The aim is the strain along [010] under uniaxial stress giving GaAlN2 (Pmc2_1) a mean nearest-neighbour distance of 1.913 Å, within 0.001 Å, found by PBE calculations in VASP. Values exist only at -3, -2, -1 and 0 %, with no intermediate settings.

Initially, at 0 %, the value is 1.918 Å. The value so far is too high. Since stretching a crystal usually moves its atoms apart, the next run uses −2 %, which gives 1.908 Å. A straight line through the last two runs reaches the target at about −1.0 %, and the nearest available setting, −1 %, gives 1.913 Å. The result matches the target of 1.913 Å within the tolerance, so the search ends after three runs.